Crystals of three elements screened by minimum direct gap

We seek, among 14 crystals of three elements, one whose minimum direct gap is 0.740 eV within 0.100 eV, calculating the minimum direct gap of one candidate at a time with revPBE in SIESTA. The mean nearest-neighbour distance of each candidate is known from earlier calculations:

```
candidate,structure,mean nearest-neighbour distance (Å)
KNbO3,cubic perovskite,2.1948
KNbO3,R3m,2.0787
Ga2AsP,P3m1,2.4456
ZrHf3O8,P-43m,2.1118
CsAuF2,R-3m,2.7101
Zr3SiO8,R-3m,2.0718
HfSi2O6,C222,1.6733
HfTiO4,P-4m2,1.9906
SiGeO4,Cc,1.6731
Zr2SN2,Immm,2.2651
GaAl3N4,P-43m,1.9216
GaAlN2,R-3m,2.0857
BC2N,Pmm2,1.5607
BaZrO3,cubic perovskite,2.3018
```

Trend for crystals of three elements from earlier results: larger mean nearest-neighbour distance, mostly smaller minimum direct gap. The candidates are chosen accordingly.

Starting with HfTiO4, the minimum direct gap comes out as 2.369 eV.

Too high, so a crystal with a larger mean nearest-neighbour distance is next: BaZrO3, with mean nearest-neighbour distance 2.3018 Å. It gives 3.360 eV.

The result for BaZrO3 moved away from the target, against the rule of thumb. So mean nearest-neighbour distance is not all that counts. The search continues. Since the last result is too high, the next candidate has a larger mean nearest-neighbour distance: CsAuF2, at 2.7101 Å, giving 0.688 eV.

This meets the target of 0.740 eV, so the search ends with this crystal.